### The energy above the undeformed crystal of CdGa2Se4 (I-4) as a function of isotropic strain

For CdGa2Se4 (I-4), the isotropic strain is sought at which the energy above the undeformed crystal equals 28 meV/atom within a tolerance of 1 meV/atom. The energy above the undeformed crystal is calculated with PBEsol using the unnamed plane-wave code. Calculations are available only at -3, -2.25, -1.5 and -0.75 %.

A first calculation at -2.25 % yields 14 meV/atom. Because the energy rises as the crystal is deformed further, a value that is too low points to -3 % as the next setting. This run gives 27 meV/atom. This lies within the tolerance, and no further runs are required.